This section determines the strain along [010] under uniaxial stress at which Fe4Co (Fmmm) attains a density of 8.14 g/cm³, within 0.01 g/cm³, using MEAM calculations carried out in LAMMPS 22 Jul 2025. Calculations are available at -2, -1, 0, +1 and +2 % and at no other settings.

A first calculation is made at 0 % and returns 8.08 g/cm³. It is known that stretching a crystal usually lowers its density. Given a value that is too low, the search turns to −2 %, where the result is 8.14 g/cm³. The target of 8.14 g/cm³ is thereby met within the tolerance, after two runs in all.